We go through 10 crystals of space group Pm-3m that contain sulfur one at a time, computing the linear thermal expansion coefficient at 300 K with PET-OMAD-S in UPET 0.3.1, until one lands within 1 ×10⁻⁶/K of 12 ×10⁻⁶/K.

Earlier calculations supply the shear modulus of the candidates. They appear in the following table.

```
candidate	shear modulus (GPa)
Sc4SeS3	54.0
Ba4Se3S	21.2
Na8SeS3	15.7
La4SeS3	28.4
Y4P3S	58.4
LaY3S4	35.4
Y4SeS3	35.6
CaPb3S4	28.1
Na8Se3S	14.8
Ba4TeS3	21.8
```

Earlier results for crystals of space group Pm-3m that contain sulfur show that those with a higher shear modulus mostly have a smaller linear thermal expansion coefficient at 300 K. This guides the choice of candidates. First candidate: Ba4Se3S. Its linear thermal expansion coefficient at 300 K comes out at 15 ×10⁻⁶/K. That is too high, so we move to a crystal with a higher shear modulus: La4SeS3, at 28.4 GPa. It gives 16 ×10⁻⁶/K. Against expectation, La4SeS3 takes us further from the target. Clearly the shear modulus is not the only factor. We carry on. Since the value is too high, we try Y4SeS3, which has a higher shear modulus (35.6 GPa). Result: 10 ×10⁻⁶/K. A straight line through the last two results puts the target at a shear modulus of about 33.2 GPa. Of the candidates left, LaY3S4 comes nearest (35.4 GPa) and gives 12 ×10⁻⁶/K. That settles it. This crystal is the one sought, found after four runs.